The aim was a bulk modulus of 71 GPa for In6SbAs4P (Cm), within 1 GPa, by varying the share of In replaced by Al. Calculations used PBEsol in the unnamed plane-wave code. Only 0, 33.3, 50, 83.3 and 100 % are available as settings for the runs.

The run at 0 % gives 54 GPa. The result of the first run was too low. That run used a setting at the end of the range, so only one side was left to search. With 50 %, the value was 62 GPa.

The target was not yet reached, so we went on to 83.3 %. It gives 68 GPa. From a straight line through the last two results, the target lies at about 100 %. At 100 %, the closest setting, the value is 71 GPa. This lies within the tolerance, which ends the search after four runs.